For TaSbO5 (Cmcm), runs with HSE06@PBE in GPAW 26.7.0 search for the pressure that brings the minimum direct gap to 2.92 eV, within 0.06 eV. Structures used here were relaxed beforehand with PBE. At settings other than 0, 1.5, 3, 4.5 and 6 GPa, no runs can be done.

A first calculation at 0 GPa returns 2.64 eV. Starting from an extreme setting gave a value that was too low. That leaves settings on one side only, and 3 GPa comes next, with a result of 3.23 eV.

From the last two results, a straight line suggests roughly 1.4 GPa. The nearest choice is 1.5 GPa, which gives 2.90 eV. This falls within the tolerance, so the search for 2.92 eV ends with three runs.